The question is at which biaxial strain in the (0001) plane the density of LaCl3 (P6_3/m) reaches 3.83 g/cm³, within 0.01 g/cm³. Calculations with PBE in VASP answer it. Runs could be performed at -2.4, -1.6, -0.8 and 0 % and at no other settings.

A first calculation at 0 % gives 3.73 g/cm³.

It is known that stretching a crystal usually lowers its density. As the current value is too low, the next run uses -1.6 % and gives 3.80 g/cm³.

Drawn through the last two runs, a straight line meets the target at about -2.29 %. The next run is at -2.4 %, the nearest setting, and gives 3.83 g/cm³.

This falls within the tolerance, which concludes the search.